Goal: find the biaxial strain in the (100) plane at which SiGe3 (P-4m2) has a minimum optical phonon frequency of 93.4 cm⁻¹ within 0.4 cm⁻¹, using r2SCAN calculations in the unnamed code. At settings other than -3, -2, -1 and 0 %, no runs can be done.

At -2 %, the first run gives 90.5 cm⁻¹. Since the value is too low and a single run cannot tell the direction, -1 % is tried next, giving 93.1 cm⁻¹. This falls within the tolerance, so the search for 93.4 cm⁻¹ ends with two runs.